**The Young's modulus across crystals that contain phosphorus: a search for one value**

Which of 14 crystals that contain phosphorus has a Young's modulus of 46.3 GPa, within 10.0 GPa? We calculate the Young's modulus with PBEsol in VASP, one candidate at a time.

Earlier calculations give the mean nearest-neighbour distance of each candidate:

```
candidate	structure	mean nearest-neighbour distance (Å)
Al2Ga3InP6	R3	2.3718
CuPN2	I-42d	1.7567
TaNbMoP3	R3	2.4864
Ta2AsP	Pc	2.5380
Al2GaInP4	P-42m	2.3920
RbK3ZnP2	R3m	2.8447
SrLiGaP2	I-4m2	2.6016
B4SbP3	P-43m	2.0162
KHfPBr2	P-6m2	2.7061
B4As3P	P-43m	2.0129
TaP2	C2/m	2.4445
BPC2	P222_1	1.7001
AgPO3	Fd-3m	1.8537
YPtP	half-Heusler	2.6953
```

The choice follows a trend seen in earlier results for crystals that contain phosphorus. Those with a larger mean nearest-neighbour distance mostly have a lower Young's modulus.

We start with SrLiGaP2, whose Young's modulus comes out at 73.6 GPa. We need a lower value, so we choose YPtP, with a larger mean nearest-neighbour distance of 2.6953 Å. Its result is 60.3 GPa. A linear estimate from the last two results points to a mean nearest-neighbour distance of about 2.7939 Å. We take RbK3ZnP2, at 2.8447 Å the closest remaining candidate, and obtain 21.1 GPa. The last two results, on a straight line, place the target at a mean nearest-neighbour distance near 2.7487 Å. KHfPBr2 lies closest with 2.7061 Å and gives 21.1 GPa. With a target of 46.3 GPa, the results and the search rule bound the mean nearest-neighbour distance below by 2.6953 Å and above by 2.7061 Å. No untried candidate lies within these bounds, so the search stops after four runs without a result. The closest result is that of YPtP, 60.3 GPa.